This memo reports a search for the biaxial strain in the (11-20) plane at which ZnGeO3 (R-3) has a band gap of 4.23 eV, to within 0.02 eV. All runs use HSE06 in the unnamed plane-wave code. All geometries come from an earlier relaxation with r2SCAN. Runs are available only at -1.5, 0, +1.5 and +3 %.

Run 1 was made at 0 % and gave 4.42 eV. Too high. With only one point the direction is unclear, so +1.5 % was tried next, giving 4.24 eV. Since this is within tolerance, the search ends after two runs.